Here the search runs over crystals, not settings: 12 crystals of space group P4/mmm, each calculated in turn with PBEsol in Quantum ESPRESSO, until one has a linear thermal expansion coefficient at 300 K of 6.12 ×10⁻⁶/K within 0.30 ×10⁻⁶/K. Earlier calculations give the shear modulus of each candidate:

```
candidate  shear modulus (GPa)
MgCdO2                      70
AlCuPt2                     95
AuPt                        43
Mg4SiGe                     43
Al2CuRh                     73
Al2NiRu                    109
ScAlN2                     178
La2AsP                      44
K2NiCl4                      9
SrLa                         9
HfTiCN                     199
La2PS                       48
```

We can use a trend from earlier results: in crystals of space group P4/mmm, a higher shear modulus usually comes with a smaller linear thermal expansion coefficient at 300 K.

First comes Al2CuRh: 12.49 ×10⁻⁶/K. Since the value is too high, the next candidate has a higher shear modulus: Al2NiRu with 109 GPa, giving 9.01 ×10⁻⁶/K. The result is above the target, so we move to a higher shear modulus. The crystal ScAlN2, at 178 GPa, gives 11.23 ×10⁻⁶/K. Against the rule of thumb, ScAlN2 took us away from the target. The shear modulus alone does not decide the result, so the search goes on. Since the value is too high, the next candidate has a higher shear modulus: HfTiCN with 199 GPa, giving 6.14 ×10⁻⁶/K. That matches 6.12 ×10⁻⁶/K closely enough, and we have found our crystal.